Screening crystals of space group P-3m1 for a target phonon-limited resistivity at 300 K

The search covers 10 crystals of space group P-3m1, with a target phonon-limited resistivity at 300 K of 38 μΩ cm and a tolerance of 1 μΩ cm. The phonon-limited resistivity at 300 K of one candidate at a time is calculated with PBEsol in the unnamed code.

The table lists the Drude plasma energy of the candidates, as obtained in earlier calculations.

```
candidate  Drude plasma energy (eV)
Ti2TaC3                         5.2
Sc3Sb2S                         3.3
CaAl2Si2                        2.4
CuAgGe2                         7.6
Zr3C2                           3.4
Zr2TaC2N                        5.9
Ti2NbC3                         5.0
In3Ni2                          5.2
Ti2VC3                          4.1
LiTiS2                          3.9
```

As a guide, earlier data on crystals of space group P-3m1 show that the phonon-limited resistivity at 300 K is mostly lower for those whose Drude plasma energy is higher.

The first candidate is In3Ni2, with a calculated phonon-limited resistivity at 300 K of 7 μΩ cm.

The result is too low. The next candidate, Sc3Sb2S, has a lower Drude plasma energy (3.3 eV) and gives 38 μΩ cm.

The search ends here, since this crystal meets the target within the tolerance.